For CuSiSb2 (P4/mmm), the pressure is sought at which the lattice parameter c comes to 7.387 Å, with a tolerance of 0.010 Å. Each run uses PW91+SOC as implemented in VASP 6.6.1. The available runs are restricted to the settings 0, 2, 4 and 6 GPa.

At 0 GPa, the first run yields 7.462 Å. It is known that pressure usually shortens the lattice parameters. With the present value too high, the appropriate next setting is 2 GPa, and it gives 7.383 Å. This lies within the tolerance, and the search is complete after two runs.